Using LDA in CP2K, we look for the biaxial strain in the (001) plane that brings the minimum direct gap of PHF2 (P2_12_12_1) to 2.816 eV, with a tolerance of 0.010 eV. The crystal structures had been relaxed beforehand with r2SCAN+D3(BJ). The available settings are limited to -2, -1, 0, +1 and +2 %.

The first calculation is done at 0 %. It comes out at 2.965 eV. Since the value is too high and one run shows no direction, we add a run at +2 %. It comes out at 3.101 eV. From a straight line through the previous two runs, the estimate is about -2.2 %. The next run is at -2 %, as near to it as we can get, giving 2.822 eV. The result falls within the tolerance, so the search is finished after three runs.